Here is our question. At which share of Ta replaced by V does the distance to the site's neighbours of Ta5NbC3 (Cm) reach 2.0981 Å, within 0.0030 Å? We answer it with r2SCAN calculations in the unnamed code. Keep in mind that only a few settings are available. They are 0, 5, 10 and 20 %.

The first run is at 20 %. It gives 2.0815 Å.

A result that is too low at the outermost setting leaves only one direction open. The subsequent run therefore used 5 %, for which the value was 2.0980 Å.

This value lies within the tolerance. The search ends after two runs.